# Finding the thickness of a film with (11-20) faces that gives TiSiC2 (R3m) a target ionisation energy

At which thickness of a film with (11-20) faces does the ionisation energy of TiSiC2 (R3m) come to 4.655 eV, within 0.006 eV? We answer this with HSE06 calculations in VASP. The structures come from a prior relaxation with PBEsol. Runs are available at 4.8, 6.3, 7.9 and 9.5 Å and at no other setting.

At 4.8 Å, the first calculation yields 4.558 eV. With the first run at an end setting already too low, the search continues in the one direction left open. It tries 7.9 Å and obtains 4.677 eV. The target lies between the results at 4.8 Å and 7.9 Å, so we run at 6.3 Å, between them. It gives 4.656 eV. With this the search reaches 4.655 eV within the tolerance and stops.